# Which share of Ti replaced by Hf gives TiN (rock salt) the wanted Debye temperature

The question is at which share of Ti replaced by Hf the Debye temperature of TiN (rock salt) reaches 556.06 K, within 20.00 K. I answered it with PBEsol calculations in VASP 6.6.1. We can only run the calculations at 0, 25, 50, 75 and 100 %.

Starting at 25 % gives 752.86 K. Too high. One point does not tell which way to move, so the next run is at 75 % and gives 568.57 K. The result is within the tolerance. The search is finished after two runs.